Which of the crystals that contain oxygen has the wanted elastic constant C11

Which of 10 crystals that contain oxygen has an elastic constant C11 of 139.9 GPa, within 9.0 GPa? To find out, I calculated the elastic constant C11 with PET-OMAD-S in UPET 0.3.1 for one candidate after another.

Earlier calculations give the volume per atom for all candidates. I list them below.

| candidate | structure | volume per atom (Å³) |
|---|---|---|
| Nb6WC2O5 | P3m1 | 11.8 |
| ReMoO6 | P6/mmm | 14.7 |
| KTlO2 | R-3m | 15.6 |
| LiGaO2 | R-3m | 8.8 |
| SnO2 | I4_1/amd | 13.7 |
| Ru3O | P-31c | 12.1 |
| SrSb2O6 | P-31m | 14.6 |
| Ba2NbAlO6 | Fm-3m | 12.6 |
| SnSiO4 | I-4 | 17.8 |
| MgSnB2O6 | R-3 | 9.6 |

I chose candidates using a trend from earlier results for crystals that contain oxygen. Within this group, a larger volume per atom is mostly accompanied by a lower elastic constant C11.

The first candidate was SnO2. Its elastic constant C11 came out as 286.8 GPa. The result was above the target, so the next run was KTlO2, with its larger volume per atom of 15.6 Å³. It gave 135.4 GPa. Since this result is within the tolerance, I stopped here. This is the crystal the search was for.